We want to find the share of Al replaced by Ga at which Al2SbAs (P-4m2) has a lattice parameter a of 4.2364 Å, give or take 0.0004 Å. To find it, we run PET-OMat-S calculations in UPET. The available settings are limited to 0, 25, 50, 75 and 100 %.

Starting at 0 %, the result is 4.2275 Å. The value from the first run, made at one end of the range of settings, is too low. The remaining candidates all lie on one side of it. Taking 50 % next, we get 4.2350 Å. That moved toward the target without reaching it. The next run is further on, at 100 %, and gives 4.2362 Å. This lies within the tolerance around the target of 4.2364 Å, and the search stops after three runs.